## Searching films with (311) faces for a wanted surface energy

Which of these 11 films with (311) faces has a surface energy of 1.84 J/m², within 0.07 J/m²? We calculate the surface energy for one candidate at a time, using PET-OMat-S in UPET.

From earlier calculations we already know the mean nearest-neighbour distance of each candidate. Here they are:

```
candidate   crystal structure    film  mean nearest-neighbour distance (Å)
Be2B(311)        antifluorite  11.0 Å                                 1.92
Co(311)                   fcc  13.8 Å                                 2.44
Fe3Pt(311)         Cu3Au type   5.5 Å                                 2.55
V(311)                    bcc   6.8 Å                                 2.41
GaFe3(311)         Cu3Au type   4.3 Å                                 2.43
Na2Te(311)       antifluorite   8.7 Å                                 2.95
MnNi3(311)         Cu3Au type   6.3 Å                                 2.42
Mo(311)                   bcc   4.7 Å                                 2.45
Co3Rh(311)         Cu3Au type   6.5 Å                                 2.40
Mg2Ge(311)       antifluorite   5.8 Å                                 2.58
Ag(311)                   fcc  12.5 Å                                 2.88
```

Here is a helpful pattern from earlier results: among films with (311) faces, the surface energy mostly falls as the mean nearest-neighbour distance rises. So we let the mean nearest-neighbour distance guide our choice.

First we calculate Co3Rh(311) and get a surface energy of 2.33 J/m².

To bring the value down, we go to a crystal with a larger mean nearest-neighbour distance: Fe3Pt(311), at 2.55 Å. This gives 2.22 J/m².

Too high. So we look for a larger mean nearest-neighbour distance and choose Ag(311), at 2.88 Å. Its result is 0.83 J/m².

A linear estimate based on the last two results points to a mean nearest-neighbour distance of about 2.64 Å. We pick Mg2Ge(311), whose mean nearest-neighbour distance of 2.58 Å is nearest among the remaining crystals, and get 1.01 J/m².

Here the search comes to an end without a hit. To see why, look at the range: based on what we have computed and the rule behind the search, the mean nearest-neighbour distance should sit between 2.55 Å and 2.58 Å. Every candidate still left lies outside it. Of the crystals we did compute, Fe3Pt(311) came closest, with 2.22 J/m².